The question is which of 11 crystals of space group P-4m2 has a density of states near the Fermi level of 0.49 states/eV per atom, to within 0.03 states/eV per atom. We answer it with vdW-DF-cx calculations in VASP 6.6.1, one candidate at a time. Earlier calculations provide the mean nearest-neighbour distance for every candidate, as the following table shows.

| candidate | mean nearest-neighbour distance (Å) |
|---|---|
| Mg2PbP2 | 2.7084 |
| Fe2Ni3Pt3 | 2.5757 |
| Fe2Co3Ni3 | 2.4518 |
| FeCo3Ni3Pt | 2.4745 |
| Zn2PbP2 | 2.6033 |
| Co3Ni3CuPt | 2.4783 |
| Cd2PbP2 | 2.7885 |
| Co3Ni3PtW | 2.5075 |
| MnCo3Ni3Pt | 2.4863 |
| Fe2Ni3Au3 | 2.6068 |
| Hg2PbP2 | 2.7989 |

The choice follows a trend from earlier results for crystals of space group P-4m2: those with a larger mean nearest-neighbour distance mostly show a lower density of states near the Fermi level.

A first calculation for MnCo3Ni3Pt gives 1.51 states/eV per atom.

Since the result is too high, the next candidate has a larger mean nearest-neighbour distance. For Hg2PbP2 (2.7989 Å), we obtain 0.47 states/eV per atom.

This crystal is the one sought, and the search ends.